Locating the biaxial strain in the (001) plane at which MgZn3S4 (Pmm2) attains a given mean nearest-neighbour distance

Using SevenNet-0 in SevenNet, we determined the biaxial strain in the (001) plane required for the mean nearest-neighbour distance of MgZn3S4 (Pmm2) to equal 2.3827 Å within 0.0008 Å. Runs are available at 0, +1, +2 and +3 % and at no other settings.

The first calculation, at +3 %, gave 2.3887 Å. The current result was too high, and given that stretching a crystal usually moves its atoms apart, the appropriate next setting was +2 %. This run returned 2.3832 Å. The result is within the tolerance, and no further runs were needed. In total the search took two runs.